## Screening crystals that contain hydrogen for a target Young's modulus

Our question: which of 8 crystals that contain hydrogen has a Young's modulus of 44.28 GPa, within 2.00 GPa? We calculate the Young's modulus for one candidate at a time, with PBE+D3 in CP2K.

We already know the mean nearest-neighbour distance of every candidate from earlier calculations. Here they are.

| candidate | structure | mean nearest-neighbour distance (Å) |
|---|---|---|
| H4NF | P6_3mc | 1.1495 |
| GaH3 | Fd-3m | 1.7488 |
| LiAgH2 | R-3m | 1.7660 |
| AlGaH6 | Imma | 1.7283 |
| CsRbH2 | R-3m | 3.0753 |
| K4HF3 | P4/mmm | 2.6949 |
| AlH3 | Fd-3m | 1.7121 |
| K4HI3 | P4/mmm | 3.1624 |

We can use a trend seen in crystals that contain hydrogen. Those with a larger mean nearest-neighbour distance mostly have a lower Young's modulus. The first candidate is CsRbH2. Its Young's modulus comes out at 18.06 GPa. With the result below the target, the search moved to LiAgH2, whose mean nearest-neighbour distance is smaller at 1.7660 Å, and obtained 44.49 GPa. This crystal meets the target, 44.28 GPa, and we stop after two runs.